This entry searches 10 crystals that contain antimony for a maximum atomic spin moment of 1.793 μB within 0.100 μB. Each candidate is calculated in turn with PBE in SIESTA. Structures used here come from an earlier relaxation with PBEsol.

The table lists the density of states near the Fermi level of every candidate, taken from earlier calculations.

| candidate | DOS within 0.2 eV of the Fermi level (states/eV per atom) |
|---|---|
| BaRu2Sb2S (P4/mmm) | 0.82 |
| Mn2NiAuSb2 (R3m) | 0.24 |
| MnNiSb (half-Heusler) | 0.24 |
| MnPtSb (half-Heusler) | 0.27 |
| FeSb2 (I4/mcm) | 0.81 |
| Mn2CuAgSb2 (P-4m2) | 0.48 |
| CoNiSb2O6 (P4mm) | 0.46 |
| VFeSb2O6 (R3) | 0.76 |
| Mn2NiCuSb2 (R3m) | 0.34 |
| MnFeSb2O6 (R3) | 0.46 |

Within crystals that contain antimony, earlier data link a higher density of states near the Fermi level with a smaller maximum atomic spin moment in most cases. This guides the choice, and the rule is not applied beyond crystals that contain antimony. Mn2NiAuSb2 comes first and gives 4.278 μB. This is too high, so a crystal with a higher density of states near the Fermi level is next: VFeSb2O6, with 0.76 states/eV per atom. It gives 3.651 μB. The next candidate, BaRu2Sb2S, has a higher density of states near the Fermi level of 0.82 states/eV per atom and gives 0.610 μB. A linear estimate through the last two points gives a density of states near the Fermi level of about 0.80 states/eV per atom, so FeSb2, at 0.81 states/eV per atom, is next. It yields 1.732 μB. This crystal is the one sought, and the search ends after four runs.